This search uses LDA in CP2K to find out at which shear strain between [001] and [110] the minimum direct gap of Mg2ZnO3 (I4/mmm) comes to 3.304 eV, within 0.010 eV. For this, the options are 0, +1.5, +3 and +4.5 %, with nothing outside that list.

At 0 %, the first result is 3.439 eV. Run one used an extreme setting, and its value was too high. That leaves settings on one side only, and +1.5 % comes next, giving 3.396 eV. The last two runs, joined by a straight line, suggest about +4.7 %. At +4.5 %, the nearest setting on offer, the result is 3.260 eV. A linear estimate from the last two runs points to about +3.5 %. The closest setting we can use is +3 %, and it gives 3.331 eV. None of the available settings works. Results for +3 % and +4.5 % lie on either side of 3.304 eV, and there is no setting in between. Of the two, +3 % is closer at 3.331 eV, and a straight-line estimate reaches 3.304 eV at about +3.6 %.